# Which value of the biaxial strain in the (110) plane brings MgGa2GeN4 (I-4) to the wanted minimum direct gap

My goal was a minimum direct gap of 1.5 eV for MgGa2GeN4 (I-4), within 0.1 eV, by adjusting the biaxial strain in the (110) plane. I did the calculations in SIESTA 5.4.2 at the PBE+D3(BJ) level. I should mention that the geometries were relaxed beforehand with PBEsol. I can't choose the setting freely. The runs can be done at -1.5, 0, +1.5 and +3 % and at no other values.

I started at 0 % and got 2.0 eV. The value was above the target. Since a single run doesn't show the direction, I made a second one at −1.5 %, which gave 2.1 eV. The last step went the wrong way, so I tried +3 % on the other side. It gave 1.5 eV. Close enough to the target, so I stopped here.